This section asks one question. What biaxial strain in the (001) plane gives LiIn2CuSe4 (I-4) a volume per atom of 25.59 Å³, within 0.04 Å³? Runs with PBE in the unnamed plane-wave code settle it. The available settings are -3.6, -2.4, -1.2 and 0 %. No others can be used.

The search begins at 0 %, with a result of 26.14 Å³.

The current result is too high. Because stretching a crystal usually gives it more volume, the search turned to -2.4 %, which gave 25.59 Å³.

This is close enough to the target of 25.59 Å³. The search stops here.